Matching a wanted ionisation energy across sheets that contain bromine

The task: find one of 10 sheets that contain bromine whose ionisation energy is 7.04 eV, within 0.04 eV. We calculate candidates one by one with PBEsol in VASP. We take the structures as relaxed with PBE.

We already know the band gap of every candidate from earlier calculations. Here they are.

| candidate | band gap (eV) |
|---|---|
| GaAuBr4 | 0.69 |
| CrSBr | 0.37 |
| LiGaBr4 | 2.07 |
| HfBrN | 2.03 |
| ZrBrN | 1.75 |
| TiBrN | 0.54 |
| GaCuBr4 | 0.43 |
| GeBrN | 1.42 |
| GaAgBr4 | 1.41 |
| SnBrN | 1.33 |

We draw on earlier results for sheets that contain bromine. In these, a larger band gap mostly means a higher ionisation energy. That steers the choice.

1. GaAgBr4 goes first. It gives 6.21 eV.
2. Below the target. Next comes LiGaBr4, with a larger band gap of 2.07 eV. It gives 7.02 eV.

That matches the target of 7.04 eV, and we stop here after two runs.